Question: which share of P replaced by As gives TaNbP2 (Imm2) a lattice parameter c of 5.7986 Å, within 0.0020 Å? It is answered by runs with PBE in the unnamed plane-wave code. The setting must be one of 0, 6.25, 12.5 and 25 %, as no other runs are possible.

Starting at 12.5 %, the result is 5.7815 Å. The result lies below the target. To find the direction, a second run is made at 6.25 %: 5.7685 Å. A straight line through the last two runs reaches the target at about 20.7 %. The nearest available setting is 25 %, which gives 5.7987 Å. Since this lies within the tolerance of the target value, no further runs are needed.